## Searching crystals of space group Cmc2_1 for a target minimum direct gap

Using HSE06 in the unnamed plane-wave code, we calculate the minimum direct gap of 11 crystals of space group Cmc2_1 one by one until we find a value within 0.200 eV of 5.171 eV.

For each candidate we already have the volume per atom from previous calculations, as listed here:

```
candidate  volume per atom (Å³)
LuTaO4                     13.1
Ge2As2O                    22.0
LaTaO4                     13.7
YTaO4                      13.2
Mg2ZnSe2S                  24.0
TaZn2N3                    12.7
Cu2GeSe2S                  20.7
Ge2N2O                     13.9
ScTaO4                     12.7
Ag2SiSe3                   25.1
Mg2CdSeS2                  24.7
```

Earlier results for crystals of space group Cmc2_1 show that those with a larger volume per atom mostly have a smaller minimum direct gap. We use this to guide the choice of the next candidate.

The first candidate is YTaO4, and its minimum direct gap comes out at 5.489 eV. Too high. We move to a crystal with a larger volume per atom, namely Ge2N2O (13.9 Å³), which gives 4.532 eV. The result falls short, so we pick LaTaO4, with a smaller volume per atom of 13.7 Å³. Its result is 5.187 eV. This crystal falls within the tolerance of the target, so the search ends with it.